## Search over biaxial strain in the (0001) plane for a wanted density of Ga4SeS3 (P3m1)

The density of Ga4SeS3 (P3m1) is to reach 4.13 g/cm³ within 0.01 g/cm³. The biaxial strain in the (0001) plane needed is found by calculations with PET-OMat-S+D3(BJ) in UPET. Calculations can be run at 0, +0.5, +1 and +1.5 % and at no other settings.

Starting at 0 %, the result is 4.24 g/cm³. Current value: too high. Because stretching a crystal usually lowers its density, the search moves to +1 % and obtains 4.17 g/cm³. The last two runs, joined by a straight line, put the target near +1.57 %. At +1.5 %, the closest setting available: 4.13 g/cm³. That matches 4.13 g/cm³ within tolerance, and the search stops here, after three runs.